The search covers 11 palladium-doped crystals, with the aim of finding a change in volume per atom of 1.43 % (tolerance 0.09 %). Candidates were calculated one after another with PET-OMAD-S in UPET.

The distance to the site's neighbours of each candidate, taken from earlier calculations, is listed below.

| candidate | crystal structure | defect | mean distance to neighbours (Å) |
|---|---|---|---|
| Li2NbOsO6 | R3 | Pd-doped, cell of 40 atoms | 2.117 |
| InCu2Ag3 | P-6m2 | Pd-doped, cell of 24 atoms | 2.862 |
| Li2ZnCdP2 | R3m | Pd-doped, +2% biaxial strain in the (0001) plane, cell of 24 atoms | 2.498 |
| NiPt4Si5 | P3m1 | Pd-doped, cell of 30 atoms | 2.559 |
| MoN | P6_3mc | Pd-doped, cell of 32 atoms | 2.263 |
| MgCu4Sn | F-43m | Pd-doped, cell of 24 atoms | 2.565 |
| Ir | fcc | Pd-doped, cell of 27 atoms | 2.728 |
| WSi2 | I4/mmm | Pd-doped, cell of 27 atoms | 2.650 |
| Al5Ag | C2/m | Pd-doped, cell of 36 atoms | 2.799 |
| Pt3Ru2 | R-3m | Pd-doped, cell of 35 atoms | 2.764 |
| Zn6Ni5Au | Pmmm | Pd-doped, cell of 24 atoms | 2.609 |

The choice of candidates relied on earlier results for palladium-doped crystals, in which the change in volume per atom is mostly smaller where the distance to the site's neighbours is larger.

Starting with Pd-doped MoN, the change in volume per atom comes out as 0.80 %. Too low. Moving to a smaller distance to the site's neighbours, the next candidate is Pd-doped Li2NbOsO6 (2.117 Å), which yields 1.43 %. This crystal meets the criterion, and the search stops here.